Which share of P replaced by Sb gives Al2AsP (P3m1) a band gap of 1.60 eV, within 0.02 eV? To find out, we calculate the band gap with PBEsol in VASP at several settings. The choice is restricted to 0, 33.3, 66.7 and 100 %, since these are the only settings at which a run can be made.

We begin at 100 % and obtain 0.28 eV.
Starting at an end of the range gave a value that was too low. That leaves a single direction to search in, and the next choice is 33.3 %. It yields 1.56 eV.
The result has moved towards the target without reaching it, so we go further, to 0 %, and find 1.60 eV.
This result lies within the tolerance, which completes the search.